We want to find the thickness of a film with (100) faces that brings the mean nearest-neighbour distance of AlInAsP (Pmn2_1) to 2.4317 Å, within 0.0009 Å. The mean nearest-neighbour distance is calculated with PET-OMat-S, using UPET 0.3.1. Only the settings 4.1, 6.1, 8.2 and 10.2 Å can be used for the calculations.

At 10.2 Å, the first calculation gives 2.4349 Å.

The starting setting sat at the edge of what is available, and the value it produced is too high. That leaves only settings on one side. Running 6.1 Å next gives 2.4311 Å.

That is within the accepted range of the target, so the search finishes here.